Calculations with PBE, performed in VASP, were used to establish at which biaxial strain in the (0001) plane the mean nearest-neighbour distance of CsMgCl3 (P6_3/mmc) came to 2.7475 Å within a tolerance of 0.0020 Å. Only the settings -4.5, -3, -1.5 and 0 % were accessible to the calculations.

The first run, at 0 %, gave 2.7603 Å.

The current value was too high, and because stretching a crystal usually moves its atoms apart, the search turned to the side this implied. At −1.5 % the result was 2.7469 Å.

This value satisfied the tolerance set for the target, and the search finished after two runs in total.

From interpolation between the results, the value of 2.7475 Å itself would be obtained at roughly −1.43 %.